The question is at which pressure the minimum direct gap of Sr2TiSnO6 (Fm-3m) reaches 3.80 eV, within 0.01 eV. Calculations with LAK in VASP 6.6.1 answer it. The structures used here come from an earlier relaxation with PBE. Runs are available only at 0, 1.5, 3, 4.5 and 6 GPa.

The first run, at 0 GPa, gives 3.62 eV.

The starting setting was the most extreme one available. Its value fell short of the target. Settings on the far side do not exist, so the search moved the other way. With 3 GPa, the value is 3.71 eV.

A linear estimate from the last two runs puts the target near 6.0 GPa. The closest setting is 6 GPa, which gives 3.80 eV.

The search finished after three runs. The last result is within the tolerance.

The table below lists all runs described above, in the order in which they were made.

```
pressure (GPa)  minimum direct gap (eV)
0                                  3.62
3                                  3.71
6                                  3.80
```